Question: at which strain along [11-20] under uniaxial stress does the volume per atom of NaBiS2 (R-3m) come to 24.07 Å³, within 0.02 Å³? I answer it with r2SCAN calculations in the unnamed code. Runs are possible at 0, +1, +2 and +3 % only.

I start at 0 %. It gives 23.90 Å³. I need to correct a value that is too low. Given that stretching a crystal usually gives it more volume, the setting to try is +1 %. It yields 24.00 Å³.

A straight line through the last two runs reaches the target at about +1.7 %. The nearest setting available is +2 %, which gives 24.11 Å³. The search ends without a match. +1 % and +2 % are neighbouring settings whose results bracket 24.07 Å³, yet both miss the tolerance. I keep +2 % as the closest, at 24.11 Å³. Interpolating linearly, 24.07 Å³ would be reached at about +1.6 %.